At which strain along [010] under uniaxial stress does the minimum optical phonon frequency of ZnSiO3 (C2/m) come to 107.85 cm⁻¹? The answer is found by calculations with r2SCAN in the unnamed code. A deviation of up to 1.00 cm⁻¹ is accepted. Calculations are restricted to the settings 0, +1, +2 and +3 %.

A first calculation is made at 0 %. It returns 110.03 cm⁻¹. The first run used the setting at one end of the range, and its value is too high. Only settings on one side of it remain. The next run uses +1 %. It gives 107.60 cm⁻¹. The target of 107.85 cm⁻¹ is reached within the tolerance. The search stops after two runs. The exact target of 107.85 cm⁻¹ corresponds to about +0.90 %, interpolated from the runs.